For Al4NiPt3 (R3), the biaxial strain in the (0001) plane is to be found at which the minimum optical phonon frequency equals 95.13 cm⁻¹ to within 0.50 cm⁻¹. The question is answered by calculations with PET-OMAD-S, using UPET. No settings other than -0.5, 0, +0.5 and +1 % were considered in the calculations.

At 0 %, the first run yields 94.04 cm⁻¹. The result lies below the target. To find the direction, a second run is performed at +0.5 %, which yields 91.31 cm⁻¹. The search is turned to the other side, to -0.5 %, because the last step went the wrong way. The result is 96.78 cm⁻¹. Although 95.13 cm⁻¹ is bracketed by the results for -0.5 % and 0 %, which are neighbouring settings, neither result is close enough to it. No finer setting is available. The best result is 94.04 cm⁻¹, for 0 %, and linear interpolation puts the target at about -0.20 %.